Search over biaxial strain in the (0001) plane for a chosen mean nearest-neighbour distance of ZnGeN2 (R-3m)

For ZnGeN2 (R-3m), the biaxial strain in the (0001) plane giving a mean nearest-neighbour distance of 2.0970 Å, to within 0.0020 Å, was sought through a series of calculations with PBE in CP2K. Calculations could be carried out only at -3.6, -2.4, -1.2 and 0 %.

A first calculation at 0 % yielded 2.1113 Å. The result up to this point was too high. Because stretching a crystal usually moves its atoms apart, the setting was changed to -1.2 %. This gave 2.0970 Å. This met the tolerance, and the search stopped after two runs.